**Finding the thickness of a film with (10-10) faces that gives CdSe (wurtzite) its target minimum direct gap**

At which thickness of a film with (10-10) faces does the minimum direct gap of CdSe (wurtzite) come to 1.23 eV, within 0.03 eV? We answer this with rVV10 runs in VASP. We take structures that were relaxed beforehand with LDA, not with the method of these calculations. The only settings we can calculate are 3.7, 7.4, 11.1 and 14.8 Å.

Starting point 14.8 Å. Result: 0.92 eV. The value from the first run, at an end of the range, is too low. The search therefore continues on the remaining side with 11.1 Å, and the result is 1.03 eV. The value moves toward the target but does not reach it, so we go further to 3.7 Å: 1.59 eV. The runs at 3.7 Å and 11.1 Å enclose the target. At 7.4 Å, between the two, we obtain 1.21 eV. The result falls within the tolerance, and the search ends.